### Screening crystals that contain zinc by phonon-limited resistivity at 300 K

Target: phonon-limited resistivity at 300 K of 4 μΩ cm, tolerance 1 μΩ cm, among 9 crystals that contain zinc. Phonon-limited resistivity at 300 K is computed per candidate, using PBEsol in the unnamed code. For each candidate, Drude plasma energy is already known from earlier calculations:

```json
[
  {"candidate": "Zn2InN", "structure": "R-3m", "Drude plasma energy (eV)": 5.185},
  {"candidate": "LaZn5", "structure": "P6/mmm", "Drude plasma energy (eV)": 4.152},
  {"candidate": "Sc2ZnGa", "structure": "P4/mmm", "Drude plasma energy (eV)": 3.730},
  {"candidate": "Y3Zn2Au", "structure": "P4/mmm", "Drude plasma energy (eV)": 3.431},
  {"candidate": "LiZnGe", "structure": "P6_3mc", "Drude plasma energy (eV)": 6.754},
  {"candidate": "ZnCu", "structure": "NiAs type", "Drude plasma energy (eV)": 9.072},
  {"candidate": "Zn3Pt", "structure": "P-6m2", "Drude plasma energy (eV)": 7.002},
  {"candidate": "Li2ZnAl", "structure": "F-43m", "Drude plasma energy (eV)": 7.142},
  {"candidate": "ZnPt", "structure": "P4/mmm", "Drude plasma energy (eV)": 7.463}
]
```

Earlier results on crystals that contain zinc show a trend: where Drude plasma energy is higher, phonon-limited resistivity at 300 K is mostly lower. Candidates are chosen with this in mind. LiZnGe is run first and gives 23 μΩ cm. The result is above target, so ZnCu, with a higher Drude plasma energy of 9.072 eV, is next. It gives 4 μΩ cm. Target met. This crystal ends the search after two runs.